The task is to find, among 13 crystals of space group P6/mmm, one with a density within 0.5 g/cm³ of 5.6 g/cm³. Each candidate requires a separate PBE calculation in VASP 6.6.1. The mean atomic mass of each candidate is already known and is listed below.

\begin{tabular}{lr}
\hline
candidate & mean atomic mass (u) \\
\hline
TmOsH & 120.1 \\
KH2Cl3 & 24.6 \\
Ta2NbO3 & 83.8 \\
PtTe2 & 150.1 \\
AlB2P3 & 23.6 \\
NbB5 & 24.5 \\
NiF & 38.8 \\
Cs2Y & 118.2 \\
Ta4IrGe & 164.8 \\
B6N & 11.3 \\
In2Ge & 100.8 \\
Ir4Mo & 173.0 \\
Mg3Sn2N2 & 48.3 \\
\hline
\end{tabular}

Among crystals of space group P6/mmm, a higher mean atomic mass has in earlier results mostly gone with a higher density. The choice of candidates follows this rule. Starting with PtTe2, the calculated density is 10.5 g/cm³. The value is above the target, which calls for a lower mean atomic mass. In2Ge, at 100.8 u, gives 6.7 g/cm³. From a straight line through the two latest results, the mean atomic mass sought is about 86.5 u, so Ta2NbO3, whose mean atomic mass of 83.8 u is nearest among those remaining, is calculated next. It gives 11.3 g/cm³. For Ta2NbO3 the value departs from the target against the expected trend. Factors other than the mean atomic mass evidently contribute, and the search proceeds. Since the value lies above the target, B6N is chosen for its lower mean atomic mass of 11.3 u. It yields 2.6 g/cm³. A straight line through the last two results puts the target at a mean atomic mass of about 36.3 u. Of the crystals left, NiF comes nearest, with 38.8 u, and gives 5.8 g/cm³. This is the crystal sought. The search is complete after five runs.